Calculations with PBEsol in VASP were used to determine the pressure at which Zn4SeS3 (P3m1) attains a volume per atom of 19.6 Å³, within 0.1 Å³. Within this study, runs can be made at 0, 1.5, 3 and 4.5 GPa and at no other setting.

The first run, at 0 GPa, gives 20.0 Å³. At this stage the result was too high. It is known that pressure lowers the volume per atom, so 1.5 GPa was chosen next, giving 19.6 Å³. Since this result is within the tolerance, no further runs were needed. In total, the search took two runs.